For Ga2B2AsN3 (Pmm2), the question is which pressure brings the band gap to 0.850 eV, within 0.030 eV. Runs with rVV10 in the unnamed code settle it. Calculations are available only at the following settings: 0, 1, 2, 3 and 4 GPa.

At 0 GPa, the starting point, the result is 1.005 eV.

The first run used a setting at one end of the available range, and its value came out too high. Only the settings on one side of it therefore remain, and the next is 1 GPa, which gives 0.838 eV. This lies within the tolerance of the target, so the search ends after two runs.